We want to know at which biaxial strain in the (0001) plane the band gap of Ca2LaFeO6 (R-3) comes to 0.870 eV, give or take 0.009 eV. The calculations were done with PBE+U in SIESTA. The crystal structures were relaxed beforehand with a different method, PBE. Keep in mind that we can run it at -3.6, -2.4, -1.2 and 0 %, and at no other setting.

At 0 %, the first calculation gave 0.770 eV. The first run was at one end of the available settings, and its result came out too low. That leaves only the settings on one side, so the next run used −2.4 %, which gives 0.846 eV. Going by a straight line through the last two points, the target should be reached near −3.2 %. The nearest available setting, −3.6 %, gave 0.890 eV. −3.6 % and −2.4 % are neighbouring settings, and the target of 0.870 eV lies between their results, but neither comes within the tolerance. The closer of the two is −3.6 %, at 0.890 eV. A straight line between the two results would reach 0.870 eV at about −3.1 %.

The table below lists every run from the steps above, in the order they were done.

| strain (%) | band gap (eV) |
|---|---|
| 0 | 0.770 |
| −2.4 | 0.846 |
| −3.6 | 0.890 |